**Search for the thickness of a film with (11-20) faces that yields a target electron affinity in MgZnSeS (R3m)**

This search addresses the thickness of a film with (11-20) faces at which MgZnSeS (R3m) attains an electron affinity of 3.43 eV (tolerance 0.01 eV), using VASP at the PBEsol level. The accessible settings were limited to 4, 6, 8 and 10 Å, and no intermediate values were considered.

The search is started at 8 Å, where 3.59 eV is obtained. A value above the target is obtained, so a second point is required to establish the trend. At 4 Å, 3.37 eV results. A setting between 4 Å and 8 Å, where the target is bracketed, is tried next: at 6 Å, 3.43 eV is obtained. This result is within the tolerance, so the search was concluded.